A target surface energy among films with (110) faces

For 13 films with (110) faces, the surface energy is calculated with PET-MAD-S 1.6 in UPET, candidate by candidate, until one reaches 0.4 J/m² within 0.1 J/m². The following table lists the mean nearest-neighbour distance for each candidate, taken from earlier calculations.

```
candidate     crystal structure    film  mean nearest-neighbour distance (Å)
NiPtSi2(110)               P4mm   6.9 Å                                2.352
LiCdAs(110)        half-Heusler   4.5 Å                                2.622
SnTe(110)             rock salt  11.3 Å                                3.074
Ta3NbC4(110)             P4/mmm   4.5 Å                                2.186
ZnTe(110)           zinc blende  10.9 Å                                2.608
HfTi2N3(110)             I4/mmm   6.5 Å                                2.080
TaNbRu2(110)             P4/mmm   8.6 Å                                2.643
TaC(110)            zinc blende   5.1 Å                                2.034
Li2GaPd(110)              F-43m  12.8 Å                                2.553
YIrC2(110)                 Amm2   8.5 Å                                1.810
Zr2CN(110)               P4/mmm   4.6 Å                                2.244
In4Cu(110)                 Ccce  10.9 Å                                2.629
AlGaAu(110)        half-Heusler   8.5 Å                                2.601
```

The choice of candidate follows a trend from earlier results for films with (110) faces: where the mean nearest-neighbour distance is larger, the surface energy is mostly lower.

1. The first candidate is AlGaAu(110), with a surface energy of 1.1 J/m².
2. To lower the result, the search moves to a larger mean nearest-neighbour distance, choosing SnTe(110) (3.074 Å). Its result is 0.4 J/m².

The value meets the target 0.4 J/m² within the tolerance, so this crystal is the result of the search.